## Matching a chosen minimum direct gap within crystals of space group Fmm2

We are looking for a crystal with a minimum direct gap of 0.37 eV, give or take 0.08 eV, among 12 crystals of space group Fmm2. Each candidate is calculated in turn with HSE06, using VASP 6.6.1. The crystal structures had been relaxed beforehand with r2SCAN. Below, for each candidate, is its mean atomic mass, which is known beforehand.

\begin{tabular}{lr}
\hline
candidate & mean atomic mass (u) \\
\hline
ZnAg2GeSe2S2 & 72 \\
Si3Sn & 51 \\
K2HgSnTe2S2 & 90 \\
Li2ZnGeSe2S2 & 47 \\
Na2HgSnTe2S2 & 86 \\
ZnCu2GeSe2S2 & 61 \\
Au2HgSnTe2S2 & 129 \\
Ag2HgSnTe2S2 & 107 \\
In4TeSe2S & 97 \\
Cs2PtH3F3 & 58 \\
Si3Ge & 39 \\
Ga2In2Te3Se & 104 \\
\hline
\end{tabular}

Previous results suggest that, for crystals of space group Fmm2, the minimum direct gap is mostly smaller where the mean atomic mass is higher. Candidates are picked with this in mind.

The calculation for Cs2PtH3F3, the first candidate, gives 4.24 eV.

Since that is too high, Au2HgSnTe2S2 is run next for its higher mean atomic mass (129 u). It gives 0.23 eV.

That is too low, so a crystal with a lower mean atomic mass is next: Ag2HgSnTe2S2, whose mean atomic mass is 107 u. It gives 0.34 eV.

That matches the target of 0.37 eV. Search closed after three runs.